The question was which of 11 germanium-doped crystals reaches a maximum gap near the Fermi level of 4.74 eV within 0.10 eV, and we answered it by calculating one candidate at a time with PBEsol in VASP. Earlier calculations give the distance to the site's neighbours of each candidate, listed below.

```
candidate   crystal structure                      defect  mean distance to neighbours (Å)
CdP2                   Pna2_1  Ge-doped, cell of 24 atoms                            2.310
ZnGa4CdO8               F-43m  Ge-doped, cell of 28 atoms                            1.954
AlGa2InP4               P-42m  Ge-doped, cell of 32 atoms                            2.422
Sc3GaIn2N6               P3m1  Ge-doped, cell of 36 atoms                            2.083
Si5SnN8                    Pm  Ge-doped, cell of 28 atoms                            1.869
SiSn              zinc blende  Ge-doped, cell of 32 atoms                            2.441
Li2SiO3                Cmc2_1  Ge-doped, cell of 36 atoms                            1.766
AlGaInN3                 P3m1  Ge-doped, cell of 24 atoms                            1.955
Si                    diamond  Ge-doped, cell of 32 atoms                            2.391
ScAlIn2O6                  R3  Ge-doped, cell of 40 atoms                            1.949
Al4C3                    R-3m  Ge-doped, cell of 28 atoms                            1.997
```

Earlier results for germanium-doped crystals show that those with a larger distance to the site's neighbours mostly have a smaller maximum gap near the Fermi level, which guides the choice among these candidates. For Ge-doped AlGaInN3, the first candidate, the maximum gap near the Fermi level is 0.38 eV. Too low, so a smaller distance to the site's neighbours was needed next. Ge-doped Si5SnN8, with a distance to the site's neighbours of 1.869 Å, yields 2.85 eV. A linear estimate from the last two results points to a distance to the site's neighbours of about 1.803 Å. Among those left, Ge-doped Li2SiO3 (1.766 Å) is closest, with a result of 4.67 eV. That is close enough to the target, 4.74 eV, and the search ends with this crystal after three runs.